# A wanted formation energy among crystals of space group Imma

One candidate at a time, PBE calculations in VASP give the formation energy of 12 crystals of space group Imma until one reaches -1.0520 eV/atom, within 0.0900 eV/atom. For each candidate, earlier calculations have already given the mean nearest-neighbour distance:

```
candidate,mean nearest-neighbour distance (Å)
HfVW,2.7837
Y2ZrHfO7,2.1324
CsAlSO,2.3307
AlInO3,1.9594
InCuAu,2.7579
HfFeNi,2.5759
YZnPb,2.9930
NiCu2O4,1.9300
TaNbS5,2.3439
ScVW,2.8045
HfSnSe4,2.7063
ZrHfS4,2.5574
```

The choice rests on earlier results for crystals of space group Imma. There, the formation energy is mostly higher where the mean nearest-neighbour distance is larger.

To begin, HfVW was calculated. It gives -0.1145 eV/atom. The last result is above the target, so the search moves to a smaller mean nearest-neighbour distance. ZrHfS4, with 2.5574 Å, gives -1.5558 eV/atom. A straight line through the last two results puts the target at a mean nearest-neighbour distance of about 2.6365 Å. Closest among those left is HfFeNi (2.5759 Å), which gives -0.3571 eV/atom. In total, three runs were made. Following the rule that guided the search, the results point to a mean nearest-neighbour distance between 2.5574 Å and 2.5759 Å. No untried candidate has a mean nearest-neighbour distance there. The closest one was ZrHfS4, at -1.5558 eV/atom. This ends the search without a match.